This section asks one question. What strain along [100] under uniaxial stress gives Sc2ZrPbO6 (Pmn2_1) a volume per atom of 12.83 Å³, within 0.01 Å³? Runs with PBE in VASP settle it. The calculations can be done at 0, +1.5, +3 and +4.5 % only.

A first run at +4.5 % gives 13.11 Å³.

The current result is too high. Because stretching a crystal usually gives it more volume, the search turned to +3 %, which gave 13.01 Å³.

A straight line through the last two runs reaches the target at about +0.3 %. The nearest available setting is 0 %. It gives 12.83 Å³.

This is within the tolerance, and the search ends.